MgW (Cmmm): vary biaxial strain in the (001) plane until the volume per atom is 16.807 Å³ (tolerance 0.040 Å³). Calculated with SCAN using VASP. Runs are available only at -1.5, -0.75, 0, +0.75 and +1.5 %.

First run at 0 % gives 16.428 Å³. +0.75 % was chosen next because stretching a crystal usually gives it more volume and the value so far is too low. It gives 16.621 Å³.

Estimate by straight line: +1.47 %. Next run at +1.5 %: 16.812 Å³. At +1.5 %: 16.812 Å³. Meets 16.807 Å³. Search closed after three runs.